We now use LAMMPS and Buckingham to find out at what strain along [100] under uniaxial stress the mean nearest-neighbour distance of TiO2 (P4_2/mnm) comes to 1.9228 Å, allowing a tolerance of 0.0005 Å. You cannot pick any setting you like, though. A run can be carried out at -2, -1, 0, +1 and +2 % only.

Our first calculation is at 0 %. The result is 1.9271 Å.

So far the value is too high. Since stretching a crystal usually moves its atoms apart, the next setting to try is -1 %, which gives 1.9243 Å.

A straight line through the last two runs reaches the target at about -1.5 %. The nearest setting available is -2 %, which gives 1.9218 Å.

The settings -2 % and -1 % are neighbours, and the target of 1.9228 Å lies between their results, but neither result is within the tolerance. The closest is -2 %, with 1.9218 Å. A straight line between the two results would reach the target at about -1.6 %.